**On the strain along [001] under uniaxial stress required for a prescribed volume per atom of MgCdTe2 (P4/mmm)**

Using SIESTA at the PBEsol level, we search for the strain along [001] under uniaxial stress at which the volume per atom of MgCdTe2 (P4/mmm) equals 26.641 Å³ within 0.010 Å³. The available runs are restricted to settings of -1.5, -1, -0.5 and 0 %.

The search starts at -0.5 % and returns 26.790 Å³.

The value obtained so far is too high. Since stretching a crystal usually gives it more volume, the next run used -1 %, which gave 26.713 Å³.

A linear estimate based on the last two runs places the target near -1.47 %. The closest available setting is -1.5 %, which yields 26.638 Å³.

The result agrees with the target of 26.641 Å³ within the tolerance, which concludes the search.